## A screen of films that contain zinc by ionisation energy

Our aim was to find a candidate among 14 films that contain zinc with an ionisation energy within 0.08 eV of 5.11 eV. The calculations were done one crystal at a time in SIESTA 5.4.2 with LDA. The structures we used were relaxed beforehand with a different method, PBE. We start from the band gaps of the candidates, which were calculated before:

| candidate | crystal structure | film | band gap (eV) |
|---|---|---|---|
| Zn4CdSe5(100) | I-4m2 | 8.2 Å | 1.710 |
| Zn2TeSe(11-20) | – | 8 Å, Te at the surface | 2.248 |
| ZnSiN2(11-20) | R3m | 6.2 Å | 1.519 |
| Zn2SeS(11-20) | – | 8 Å, S at the surface | 2.278 |
| ZnCd4Te5(100) | Imm2 | 4.6 Å | 2.165 |
| ZnGeN2(11-20) | R3m | 9.7 Å | 0.294 |
| ZnS(10-10) | P6_3mc | 7.8 Å | 0.832 |
| Li2Zn2AsP(11-20) | R3m | 8.3 Å | 1.200 |
| ZnTe(11-20) | wurtzite | 4.3 Å | 2.963 |
| MgZnO2(11-20) | R-3m | 7.6 Å | 0.863 |
| ZnCdSb4(110) | F222 | 4.6 Å | 0.235 |
| Zn3Cd2SeS4(11-20) | R3m | 8.0 Å | 2.063 |
| Mg7Zn2O9(110) | – | 14 Å, Zn at the surface | 1.192 |
| Zn3Cd3TeSe3S2(10-10) | P31m | 18.9 Å | 1.261 |

Our choice was guided by earlier results for films that contain zinc, where those with a larger band gap mostly also have a higher ionisation energy.

First we calculated Zn3Cd2SeS4(11-20): 6.33 eV. The result is too high. ZnS(10-10), with a band gap of 0.832 eV, is a candidate with a smaller band gap, and it gives 5.11 eV. That is close enough, so this is the one.